This memo describes a search for the biaxial strain in the (001) plane at which CsAuSe (Cmcm) has a density of 6.32 g/cm³, within 0.01 g/cm³. Each run is a calculation with PBEsol in GPAW 26.7.0. Calculations can be run only at the following settings: 0, +0.75, +1.5 and +2.25 %.

We start at +2.25 %, which gives 6.21 g/cm³. The value so far is too low. Since stretching a crystal usually lowers its density, the next run moves to +1.5 %, which gives 6.27 g/cm³.

From the last two runs, a linear estimate places the target near +0.87 %. The run at +0.75 %, the nearest available setting, gives 6.33 g/cm³. This is within the tolerance, so the search ends here after three runs.